### Crystals that contain lanthanum with a prescribed band gap

Among 13 crystals that contain lanthanum, we look for one with a band gap of 2.934 eV, to within 0.100 eV. Candidates are calculated one after another with PBEsol in FLEUR MaX-R8.1. Before these calculations, the structures were relaxed with r2SCAN.

Known in advance for every candidate: the mean atomic mass.

\begin{tabular}{lr}
\hline
candidate & mean atomic mass (u) \\
\hline
LiLaTi2O6 (P4/mmm) & 33.8 \\
LaGa2 (I4\_1/amd) & 92.8 \\
La2Te2S (P-3m1) & 113.0 \\
LaPd2As2 (I4/mmm) & 100.3 \\
LaI3 (Fm-3m) & 129.9 \\
NaLaTi2O6 (P4/mmm) & 35.4 \\
LaAlS3 (R-3c) & 52.4 \\
LaSnO (P4/nmm) & 91.2 \\
La3Pb (Cu3Au type) & 156.0 \\
LaY2TaO7 (Cmcm) & 55.4 \\
LaAgO2 (R-3m) & 69.7 \\
La3AlN (Pm-3m) & 91.5 \\
La4LuSc3O12 (P-1) & 52.9 \\
\hline
\end{tabular}

The choice is guided by earlier results for crystals that contain lanthanum: in these, a higher mean atomic mass mostly comes with a smaller band gap. La2Te2S is calculated first and gives 1.139 eV. The value is below the target. The next candidate, LaY2TaO7, has a lower mean atomic mass of 55.4 u and yields 3.654 eV. Fitting a straight line to the last two results gives a mean atomic mass of roughly 71.9 u. Of those left, LaAgO2 (69.7 u) is nearest, and its value is 2.874 eV. The result is within the tolerance, so this is the crystal that was looked for.